Which of the crystals that contain antimony meets a target Fermi velocity

Target: a Fermi velocity of 5.768 ×10⁵ m/s, within 0.200 ×10⁵ m/s. Candidates: 11 crystals that contain antimony. Method: WC in FLEUR MaX-R8.1, one calculation per candidate. Structure relaxation was done separately, with PBE, ahead of the calculations reported here.

The table below gives the known mean atomic mass of each candidate.

```
candidate	structure	mean atomic mass (u)
LuYBiSb	R3m	148.7
LiMgSb	half-Heusler	51.0
VNi2Sb	Heusler	72.5
AlSb	I4_1/amd	74.4
PtSb	NiAs type	158.4
Ga2SbAs	P-4m2	84.0
Ni2CuSb	Heusler	75.7
MgSiSb2	R-3m	74.0
Zn2PbSb	Pm	114.9
PdSb	rock salt	114.1
CoCuSbP	P3m1	68.8
```

Among crystals that contain antimony, a higher mean atomic mass has mostly gone with a higher Fermi velocity in earlier results. That is used here to pick candidates. Candidate one is Ga2SbAs, and it gives 10.181 ×10⁵ m/s. The result is above the target. Moving to a lower mean atomic mass, we try LiMgSb (51.0 u), which gives 5.794 ×10⁵ m/s. That is a match, which ends the search after two runs.